A search over the pressure for the lattice parameter c of BiSbTe3 (P2/m)

The aim of this search is to find the pressure at which the lattice parameter c of BiSbTe3 (P2/m) reaches 10.2337 Å, within 0.0200 Å. The question is answered with SCAN+rVV10 calculations in VASP. The calculations are possible at the settings 0, 0.5, 1 and 1.5 GPa and at no others.

As a starting point, a run at 0 GPa yields 10.5367 Å. Pressure usually shortens the lattice parameters, as is known from physics. With the current value too high, this fixes the side on which the next setting lies, and 0.5 GPa was therefore run. Its result was 10.4025 Å. Drawing a straight line through the last two runs places the target near 1.13 GPa. The closest setting that can be used is 1 GPa, and there the result is 10.3103 Å. The last two runs define a straight line that crosses the target at about 1.42 GPa. Of the available settings, 1.5 GPa is closest, and it yields 10.2218 Å. This is close enough to the target to end the search, which took four runs in total.